### Finding the biaxial strain in the (001) plane that gives ScTaO4 (Cmmm) a target volume per atom

The aim of this search is to find the biaxial strain in the (001) plane at which the volume per atom of ScTaO4 (Cmmm) reaches 11.68 Å³, within 0.03 Å³. Each run is a PBE calculation in Quantum ESPRESSO. Only the settings -3.6, -2.4, -1.2 and 0 % can be computed.

At -1.2 %, the first calculation gives 11.89 Å³. The current result is too high. Since stretching a crystal usually gives it more volume, the next setting is chosen on the side that corrects this, which is -2.4 %. It gives 11.70 Å³. The search is complete after two runs, because this value is within the tolerance.